Calculations with MACE-MPA-0 in MACE 0.3.16 were used to determine the biaxial strain in the (0001) plane at which the volume per atom of MgZn4S5 (R3m) reaches 21.262 Å³, within 0.020 Å³. No settings other than 0, +0.5, +1 and +1.5 % were considered in the calculations.

The first run, at 0 %, gives 20.830 Å³. The next run used +1 %, which gave 21.116 Å³. This setting was chosen on the side indicated by physics, since stretching a crystal usually gives it more volume and the preceding value was too low. The last two runs, joined by a straight line, place the target at about +1.51 %. At +1.5 %, the nearest setting available, 21.260 Å³ is obtained. This value lies within the tolerance, so the search was concluded after three runs.